## Determination of the strain along [100] under uniaxial stress at which ZnSnAsP (I2_12_12_1) attains a given mean nearest-neighbour distance

Calculations with PET-MAD-S 1.6+D3(BJ) in UPET are used to determine the strain along [100] under uniaxial stress at which the mean nearest-neighbour distance of ZnSnAsP (I2_12_12_1) equals 2.433 Å, within 0.001 Å. Calculations can be carried out at the following settings only: 0, +1.2, +2.4 and +3.6 %.

First, the calculation is carried out at +3.6 %. The result is 2.442 Å. The next setting is fixed by the observation that stretching a crystal usually moves its atoms apart. As the present value is too high, the run is made at +2.4 %. It gives 2.438 Å. From a linear estimate based on the last two results, the target should be reached near +0.9 %. The run is therefore made at +1.2 %, the closest setting available, and 2.434 Å is obtained. This is within the tolerance, and the search is ended.

All runs described above are listed below in the order in which they were carried out.

| strain (%) | mean nearest-neighbour distance (Å) |
|---|---|
| 3.6 | 2.442 |
| 2.4 | 2.438 |
| 1.2 | 2.434 |